Among 11 crystals of space group Cm, which one reaches a transverse speed of sound of 2.46 km/s, within 0.05 km/s? We calculate the transverse speed of sound with PET-OMAD-S in UPET, candidate by candidate. For each candidate, earlier calculations provide the volume per atom. These values are collected below.

```
candidate      volume per atom (Å³)
MgZn3O4                      11.836
Cd4TeS3                      26.903
CdHgS2                       25.023
Ta4Nb2AsPC4                  13.962
Al3In2SbAs4                  26.058
MgPb4Se2S3                   25.185
AlGa3SbAs3                   24.159
Mg3Zn2HgSe2S4                22.865
Al3GaTe2S4                   24.965
HfNb5C3N3                    10.978
AlGa5As6                     22.760
```

For crystals of space group Cm, volume per atom and transverse speed of sound tend to move in opposite directions. A larger volume per atom mostly means a lower transverse speed of sound. This trend steers the search.

First candidate: Cd4TeS3, with a transverse speed of sound of 1.73 km/s. We are below the target. We pick a crystal with a smaller volume per atom. That is AlGa5As6, with 22.760 Å³, and it gives 2.67 km/s. Linear estimate from the last two results: volume per atom about 23.686 Å³. Closest remaining candidate AlGa3SbAs3 (24.159 Å³) gives 2.64 km/s. We are above the target. We pick a crystal with a larger volume per atom. That is Al3In2SbAs4, with 26.058 Å³, and it gives 2.48 km/s. That crystal meets the target of 2.46 km/s. The search ends after four runs.